Among 11 crystals that contain aluminium, we want one with an estimated Vickers hardness of 4.9 GPa, give or take 0.3 GPa. The calculations use PBEsol in VASP and treat one candidate per run.

Earlier calculations give the formation energy of each candidate, listed in the table below.

```json
[
  {"candidate": "Al8As5P3 (Pm)", "formation energy (eV/atom)": -0.48},
  {"candidate": "Al2GaSb2As (Imm2)", "formation energy (eV/atom)": -0.18},
  {"candidate": "Al3BAs4 (P-43m)", "formation energy (eV/atom)": -0.20},
  {"candidate": "Al2GaIn2P5 (R3m)", "formation energy (eV/atom)": -0.36},
  {"candidate": "Al2Ga2Sb3P (P-4m2)", "formation energy (eV/atom)": -0.13},
  {"candidate": "Al4P3N (Amm2)", "formation energy (eV/atom)": -0.59},
  {"candidate": "GaAlN2 (Pmn2_1)", "formation energy (eV/atom)": -1.07},
  {"candidate": "Al3Ga2AsP4 (Cm)", "formation energy (eV/atom)": -0.47},
  {"candidate": "Al3PN2 (Cmc2_1)", "formation energy (eV/atom)": -1.08},
  {"candidate": "AlIn2SbAs2 (Cm)", "formation energy (eV/atom)": -0.19},
  {"candidate": "AlIn2P3 (P3m1)", "formation energy (eV/atom)": -0.30}
]
```

For crystals that contain aluminium, earlier results suggest that the estimated Vickers hardness is mostly lower when the formation energy is higher. The choice of candidates follows this trend. We start with AlIn2P3, which gives 5.4 GPa. Too high, so we choose a higher formation energy. The next candidate is Al3BAs4 (−0.20 eV/atom), which gives 7.3 GPa. The result for Al3BAs4 moved away from the target, against the rule of thumb, so the formation energy is not all that counts. The search goes on. Since the value is too high, we pick Al2Ga2Sb3P, whose formation energy is higher at −0.13 eV/atom. The calculation gives 4.9 GPa. That settles it after three runs: this crystal is the one we were looking for.